This section identifies which of 11 crystals of space group I4/mmm that contain oxygen reaches an elastic constant C33 of 66.3 GPa to within 6.0 GPa. Each candidate is calculated in turn with SevenNet-0 in SevenNet 0.13.0. Earlier calculations give the mean nearest-neighbour distance for every candidate, as listed in the following table.

<table>
<tr><th>candidate</th><th>mean nearest-neighbour distance (Å)</th></tr>
<tr><td>Ba4PbO5</td><td>2.6859</td></tr>
<tr><td>Sr4Sb2O</td><td>2.8643</td></tr>
<tr><td>Li3AsO4</td><td>1.9249</td></tr>
<tr><td>Sc2SeO2</td><td>2.2952</td></tr>
<tr><td>Hf2TiC2O</td><td>2.1996</td></tr>
<tr><td>Mg5Cu2O7</td><td>2.1039</td></tr>
<tr><td>Sr4Bi2O</td><td>2.8920</td></tr>
<tr><td>Bi2SeO2</td><td>2.5371</td></tr>
<tr><td>Ga2SeO2</td><td>2.2179</td></tr>
<tr><td>Sr4P2O</td><td>2.6970</td></tr>
<tr><td>Sr4As2O</td><td>2.7599</td></tr>
</table>

Earlier results for crystals of space group I4/mmm that contain oxygen show that those with a larger mean nearest-neighbour distance mostly have a lower elastic constant C33. This guides the choice of candidates.

As the first candidate, Hf2TiC2O has an elastic constant C33 of 504.8 GPa.

This is above the target, so a crystal with a larger mean nearest-neighbour distance is next: Sr4Bi2O, with 2.8920 Å. It gives 57.5 GPa.

Drawing a straight line through the last two points gives a mean nearest-neighbour distance of about 2.8784 Å for the target. Sr4Sb2O, with 2.8643 Å, is the nearest of those left and gives 63.5 GPa.

It is the crystal that was looked for, and the search ends here.